# Screening crystals that contain chlorine for a target minimum direct gap

Which of 10 crystals that contain chlorine has a minimum direct gap of 3.00 eV, within 0.20 eV? Runs with PBE+D3 in VASP test one candidate at a time. These calculations start from structures relaxed with another method, PBE.

Each candidate's mean atomic mass is already available:

| candidate | structure | mean atomic mass (u) |
|---|---|---|
| CuCl | wurtzite | 49 |
| Bi3SbPClO4 | Cm | 88 |
| K3BrCl2 | Immm | 45 |
| CaClF | P6_3/mmc | 32 |
| CdSbS2Cl | Pnma | 67 |
| RbKCl2 | P4/mmm | 49 |
| SrCaNCl | R3m | 44 |
| Cs2LiLaCl6 | P4/mmm | 62 |
| Na4AgCl5 | Immm | 38 |
| Na3Ag2Cl5 | C2/m | 46 |

Earlier results for crystals that contain chlorine show a trend. Those with a higher mean atomic mass mostly have a smaller minimum direct gap. This guides the choice of candidates. CuCl is calculated first. The minimum direct gap is 0.55 eV. The result is too low. Next is a crystal with a lower mean atomic mass: CaClF, with 32 u. It gives 5.55 eV. Above the target. Next candidate: Na3Ag2Cl5, with a higher mean atomic mass of 46 u. Result: 2.69 eV. A straight line through the last two results puts the target at a mean atomic mass of about 44 u. Closest among those left is SrCaNCl (44 u), which gives 2.14 eV. The result of SrCaNCl contradicts the rule of thumb. It lies further from the target. The mean atomic mass is not the only factor. The search goes on. To bring the value up, the search moves to a lower mean atomic mass. With 38 u, Na4AgCl5 is chosen, and it gives 3.04 eV. The candidate Na4AgCl5 gives 3.04 eV, which meets the target of 3.00 eV. The search used five runs.